In this example we search among 14 films that contain oxygen. The goal is an electron affinity of 3.0 eV, within 0.1 eV. We run PBE calculations in CP2K 2026.2, one candidate after another. Here is a table of the band gap for all candidates. The values come from earlier calculations.

| candidate | crystal structure | film | band gap (eV) |
|---|---|---|---|
| MgZn2O3(010) | Imm2 | 9.8 Å | 1.699 |
| Mg2ZnCdO4(110) | P4mm | 11.1 Å | 0.890 |
| CaWO4(001) | I4_1/a | 5.8 Å | 4.392 |
| Li6TeO6(10-11) | R-3 | 10.0 Å | 2.592 |
| Al4GeO8(001) | C2/m | 22.8 Å | 1.860 |
| Al2Ge2O7(001) | C2/c | 4.6 Å | 3.279 |
| Zn3SO2(100) | Imm2 | 3.5 Å | 2.530 |
| Li2PdO2(010) | Immm | 7.6 Å | 0.832 |
| TiGeO4(010) | Cmmm | 9.8 Å | 0.629 |
| LaNbO4(001) | I4_1/a | 8.8 Å | 3.899 |
| ScPO4(100) | I-4 | 11.4 Å | 2.693 |
| Y2Si2O7(110) | C2/m | 10.8 Å | 4.256 |
| Sr2TiSnO6(100) | I4/m | 11.3 Å | 2.545 |
| ZrHfO4(001) | – | 7 Å, O at the surface | 3.640 |

For films that contain oxygen, a larger band gap mostly goes with a smaller electron affinity. Earlier results show this. It helps us pick the next candidate.

Let us begin with Li2PdO2(010). Its electron affinity is 3.3 eV.

This result is too high. So we pick a crystal with a larger band gap. We choose Mg2ZnCdO4(110), whose band gap is 0.890 eV. It gives 3.9 eV.

The result for Mg2ZnCdO4(110) moved away from the target. This goes against the rule of thumb. So the band gap is not all that counts. We continue the search. To bring the value down, the next candidate has a larger band gap. This is Al4GeO8(001) at 1.860 eV, giving 4.9 eV.

The result for Al4GeO8(001) is a surprise. It lies further from the target, although the band gap suggested otherwise. The band gap is not the only factor. The search continues. To bring the result down, LaNbO4(001) was taken next, as its band gap of 3.899 eV is larger. It gave 3.0 eV.

So this crystal matches the target of 3.0 eV. We can stop the search now.